# Band gap across crystals of space group P1: search for a target value

Sought here is a crystal among 10 crystals of space group P1 with a band gap of 1.24 eV, within 0.06 eV. Values come from PBE in the unnamed code, one candidate at a time.

Each candidate's mean nearest-neighbour distance, known from earlier calculations, is shown in the table.

```json
[
  {"candidate": "Na3LiFe4O8", "mean nearest-neighbour distance (Å)": 1.95},
  {"candidate": "Sc2Nb2AgAu", "mean nearest-neighbour distance (Å)": 2.85},
  {"candidate": "Al2In4SbAs3P2", "mean nearest-neighbour distance (Å)": 2.51},
  {"candidate": "Al3In3Sb2AsP3", "mean nearest-neighbour distance (Å)": 2.52},
  {"candidate": "AlGa4In7As12", "mean nearest-neighbour distance (Å)": 2.54},
  {"candidate": "Na3LiFe4Se8", "mean nearest-neighbour distance (Å)": 2.46},
  {"candidate": "TaNbAl2N4O2", "mean nearest-neighbour distance (Å)": 1.84},
  {"candidate": "Al2Ga8Sb6AsP3", "mean nearest-neighbour distance (Å)": 2.52},
  {"candidate": "Y2Ga9InN12", "mean nearest-neighbour distance (Å)": 1.99},
  {"candidate": "Na3LiFe4S8", "mean nearest-neighbour distance (Å)": 2.33}
]
```

The choice is guided by earlier results for crystals of space group P1: where the mean nearest-neighbour distance is larger, the band gap is mostly smaller.

Starting with AlGa4In7As12 gives 0.00 eV. Too low. Turning to a smaller mean nearest-neighbour distance, the next candidate is Y2Ga9InN12 (1.99 Å), which gives 1.28 eV. That matches the target of 1.24 eV, so this is the crystal the search was looking for. Total: two runs.